This page records a search for the thickness of a film with (11-20) faces at which the electron affinity of MgZnO2 (R-3m) comes to 3.899 eV, with a tolerance of 0.020 eV. All runs use LDA in VASP. The set of possible runs is fixed: 4.5, 5.9, 7.4 and 8.9 Å.

A first calculation at 4.5 Å yields 4.259 eV. The first run used the setting at one end of the range, and its value came out too high. That leaves only the settings on one side, so 5.9 Å is tried next. It gives 4.022 eV. Since the last step fell short of the target while moving the right way, we continue to 7.4 Å. The result is 3.972 eV. The result moved towards the target without reaching it, so 8.9 Å, further along, is next. It yields 3.886 eV. That is within the tolerance, and the search is complete.